Which biaxial strain in the (010) plane brings the band gap of MgSiN2 (Pna2_1) to a set value?

Which biaxial strain in the (010) plane gives MgSiN2 (Pna2_1) a band gap of 3.951 eV, to within 0.020 eV? Runs with PBEsol in VASP 6.6.1 settle the question. You can run the calculation only at 0, +1, +2 and +3 %.

You start at 0 % and obtain 4.056 eV. The first value is too high, and the setting behind it already lies at the edge of the range. The remaining candidates all lie on one side, and +2 % comes next. It yields 3.846 eV.

A linear estimate from the last two runs points to about +1.0 %. You take the closest setting, +1 %, and get 3.956 eV. That meets the target within the tolerance. The search ends here, after three runs.